# Screening crystals that contain oxygen for a target effective electron mass

Sought here is a crystal among 14 crystals that contain oxygen with an effective electron mass of 0.319 mₑ, within 0.040 mₑ. Values come from PBE in FLEUR, one candidate at a time. Structures used here were relaxed beforehand with r2SCAN. The band gap of each candidate is known from earlier calculations, as listed below.

```
candidate                  band gap (eV)
Y3BiSe2O4 (Amm2)                   1.735
CaZrO3 (cubic perovskite)          3.342
CaMoPb2O6 (Fm-3m)                  1.764
SrO (rock salt)                    3.318
HfO2 (fluorite)                    3.827
La2LuAlO6 (C2/m)                   3.798
LaScO3 (P3m1)                      3.536
ZnGeO2 (Cmmm)                      0.550
AlBiO3 (cubic perovskite)          1.626
SrCaSn2O6 (Fm-3m)                  1.578
BaSrZrTiO6 (F-43m)                 2.432
Cs2AgAuO2 (C2/m)                   1.486
ZrTeH2O6 (R-3)                     2.859
HfSnSO2 (P4/mmm)                   0.732
```

For crystals that contain oxygen, a larger band gap has mostly gone with a larger effective electron mass in earlier results. The choice is guided by that. First up: LaScO3, with an effective electron mass of 1.077 mₑ. Too high. Turning to a smaller band gap, the next candidate is Cs2AgAuO2 (1.486 eV), which gives 1.027 mₑ. Since the result exceeds the target, ZnGeO2 follows, with a smaller band gap of 0.550 eV, and yields 0.326 mₑ. With a result matching 0.319 mₑ, this crystal is the one looked for. It took three runs.